The question is which biaxial strain in the (0001) plane brings the band gap of TiSi2C3 (P3m1) to 1.11 eV, within 0.01 eV. Calculations with PBEsol in GPAW with local orbitals answer it. The set of possible settings is limited to -2.25, -1.5, -0.75 and 0 %.

The search starts at 0 %. The result is 1.17 eV. The first setting lay at the edge of the range. The resulting value was too high. The search could only continue in one direction. It continued with -0.75 %. The value there is 1.12 eV. This meets the target of 1.11 eV within the tolerance. The search stops after two runs.